Among 11 crystals that contain aluminium, the search looks for an effective electron mass of 0.29 mₑ, allowing 0.02 mₑ. Each candidate is calculated separately with PBEsol in SIESTA. The table lists the minimum direct gap of every candidate, taken from earlier calculations.

```
candidate           minimum direct gap (eV)
AlGaIn2O6 (P-6m2)                       2.0
YAlS3 (R32)                             1.7
Al2GaInO6 (P-3m1)                       2.6
MgZrAl2O6 (P4/mmm)                      2.6
LaAl2SbO6 (R3)                          3.1
KZr2AlO6 (Amm2)                         3.6
Sc2AlInO6 (R3)                          3.3
Sr2TaAlS6 (C2/m)                        0.6
AlGa2SbAs2 (I-4m2)                      0.4
SrHfAl2O6 (R32)                         3.8
ZnAl3GaCdO8 (R3m)                       2.9
```

Previous results on crystals that contain aluminium indicate that the effective electron mass is mostly larger when the minimum direct gap is larger. This trend directs the search.

Run 1: LaAl2SbO6, with an effective electron mass of 0.43 mₑ. The result exceeds the target. Next comes Al2GaInO6, whose minimum direct gap is smaller at 2.6 eV. Result: 0.28 mₑ. This matches 0.29 mₑ within the tolerance. The search ends here.